Search for a prescribed net spin moment per atom among films that contain ruthenium

The target is a net spin moment per atom of 0.690 μB within 0.030 μB. Candidates are 14 films that contain ruthenium, calculated successively with PBEsol in SIESTA 5.4.2. The density of states near the Fermi level of each candidate is known from earlier calculations, as listed below.

| candidate | crystal structure | film | DOS within 0.2 eV of the Fermi level (states/eV per atom) |
|---|---|---|---|
| Ta2CoRu(110) | P4/mmm | 6.4 Å | 0.8 |
| Zn2AgRu(100) | – | 7 Å, Ag at the surface | 0.7 |
| Co3Ru(0001) | P6_3/mmc | 6.0 Å | 1.6 |
| CoRu(11-20) | R-3m | 7.7 Å | 1.5 |
| Fe2Ni2Ru(110) | – | 8 Å, Ru at the surface | 1.1 |
| CoCu2Ru(11-20) | P3m1 | 7.7 Å | 1.0 |
| AlNiRu(001) | Cmcm | 3.8 Å | 1.2 |
| CoCuRu(001) | – | 11 Å, Ru at the surface | 1.0 |
| TiRuO4(010) | Cmmm | 13.2 Å | 0.5 |
| Ta10CoRuMo8(110) | – | 9 Å, Ru at the surface | 0.8 |
| TiAl2Ru2(001) | – | 14 Å, Ti at the surface | 0.6 |
| V3CoRu2(110) | – | 13 Å, Co at the surface | 1.4 |
| LiZn2Ru(100) | – | 7 Å, Li at the surface | 0.6 |
| FeRu2Sn(110) | Heusler | 6.5 Å | 1.1 |

Earlier results for films that contain ruthenium show that a higher density of states near the Fermi level mostly goes with a larger net spin moment per atom, which guides the choice. We start with Ta10CoRuMo8(110), whose net spin moment per atom comes out as 0.041 μB. The result falls short of the target. Next is V3CoRu2(110), with a higher density of states near the Fermi level of 1.4 states/eV per atom, which yields 0.253 μB. The value is too low. Co3Ru(0001), with a higher density of states near the Fermi level (1.6 states/eV per atom), gives 0.878 μB. Linear estimation suggests a density of states near the Fermi level of about 1.5 states/eV per atom. Among those left, CoRu(11-20) (1.5 states/eV per atom) is closest, with a result of 0.695 μB. This crystal is the one sought, and the search ends.